Which of 16 crystals of space group P-3m1 has a mean nearest-neighbour distance of 2.6791 Å, within 0.0400 Å? We answer this by calculating candidates one by one with PBEsol in SIESTA.

The mean atomic mass of each candidate is already known and is listed below.

```
candidate,mean atomic mass (u)
Ni3PdSi2,56.4
ScInAg2O4,54.9
AlCo2Si2,40.2
CuPd5Sn6,109.0
ScAlN2,25.0
Mg3Bi2,98.2
SnP,74.8
Mg2PbS3,58.7
SrCd2Sb2,111.2
AlGa2InO6,37.7
Hf8Al2C3N3,97.5
Hg3Te2Se,156.0
AlAgTe2,97.5
Nb8Al2C3N3,54.7
Ni6Cu2PdSn3,78.5
TaNbC,95.3
```

Earlier results help here. Among crystals of space group P-3m1, those whose mean atomic mass is higher mostly have a mean nearest-neighbour distance that is larger, and this guides the choice. A first calculation for AlGa2InO6 yields a mean nearest-neighbour distance of 1.9708 Å. Since the result is too low, we move to CuPd5Sn6, whose mean atomic mass of 109.0 u is higher. Its result is 2.7042 Å. It matches the target of 2.6791 Å, and the search stops with this crystal.